## Searching crystals of space group P3m1 that contain sulfur for a target band gap

Using FLEUR at the LDA (VWN) level, I search 9 crystals of space group P3m1 that contain sulfur for a band gap of 0.212 eV, with a tolerance of 0.040 eV, calculating one candidate at a time. Before these calculations, I relaxed the crystal structures with a different method, PBEsol. For guidance, the table below gives the known mean atomic mass of each candidate.

```
candidate,mean atomic mass (u)
Zn3HgSeS3,71.49
CdHgTeS,118.16
Cd2HgS3,86.93
MgBeHgS3,55.01
MnBiSeS,93.74
Zn6SeS5,52.63
Hg6SeS5,120.23
Cd6SeS5,76.14
Cd4TeSe2S,95.91
```

For crystals of space group P3m1 that contain sulfur, earlier results indicate that the band gap is mostly smaller where the mean atomic mass is higher. This guides my choice. For the first candidate, Zn6SeS5, the calculation gives 1.461 eV. Too high. A crystal with a higher mean atomic mass comes next, namely CdHgTeS at 118.16 u, which gives 0.000 eV. With the result below the target, I move to Cd4TeSe2S, whose mean atomic mass of 95.91 u is lower. The calculation gives 0.000 eV. The result falls short of the target. I therefore choose Cd2HgS3, whose mean atomic mass is lower at 86.93 u, and obtain 0.198 eV. This crystal is the one sought, as its value is close enough to 0.212 eV to meet the tolerance.